Finding the biaxial strain in the (001) plane that gives CoNi2Si6 (Immm) a chosen volume per atom

This section determines the biaxial strain in the (001) plane that brings the volume per atom of CoNi2Si6 (Immm) to 12.467 Å³ within 0.040 Å³. The calculations use PBEsol in VASP 6.6.1. We can run the calculation only at -1.5, 0, +1.5 and +3 %.

We begin at +1.5 % and obtain 12.965 Å³. The value so far is too high. Since stretching a crystal usually gives it more volume, the next run moves to 0 %, which gives 12.710 Å³.

Drawing a straight line through the last two results, we expect the target at about -1.4 %. The nearest setting we can use is -1.5 %, which yields 12.478 Å³. The result is close enough to the target of 12.467 Å³, so no further run is needed.